We determine the strain along [111] under uniaxial stress at which the density of Ge (diamond) reaches 5.331 g/cm³ within 0.005 g/cm³, using Tersoff calculations in LAMMPS 22 Jul 2025. Calculations are available only at the following settings: 0, +1, +2 and +3 %.

At +2 %, the initial calculation yields 5.258 g/cm³. The result so far is too low. Given that stretching a crystal usually lowers its density, 0 % is chosen next and yields 5.330 g/cm³. Result: 0 %, giving 5.330 g/cm³ (target 5.331 g/cm³). Total: two runs.